# Locating the strain along [110] under uniaxial stress at which YN (rock salt) reaches a target uniaxial stress

For YN (rock salt), we vary the strain along [110] under uniaxial stress until the uniaxial stress matches −3.720 GPa within 0.500 GPa. All runs use PET-OMat-S+D3(BJ) in UPET. The available settings are limited to -1.6, -0.8, +0.8 and +1.6 %.

Our starting point is −1.6 %, with a result of −4.939 GPa. We know that more stretching needs more tensile stress. As the present value is too low, the search continues with +0.8 % and obtains 2.269 GPa. Since the results at −1.6 % and +0.8 % bracket the target, we calculate at −0.8 % in between and obtain −2.454 GPa. No setting meets the tolerance. The target of −3.720 GPa lies between the results for −1.6 % and −0.8 %, which are neighbouring settings, but neither result falls within the tolerance. The closer of the two is −1.6 %, with −4.939 GPa. A linear interpolation between the two results reaches the target at about −1.21 %.

We summarize all of these runs in the table below, listed in the order in which they ran.

| strain (%) | uniaxial stress (GPa) |
|---|---|
| −1.6 | −4.939 |
| 0.8 | 2.269 |
| −0.8 | −2.454 |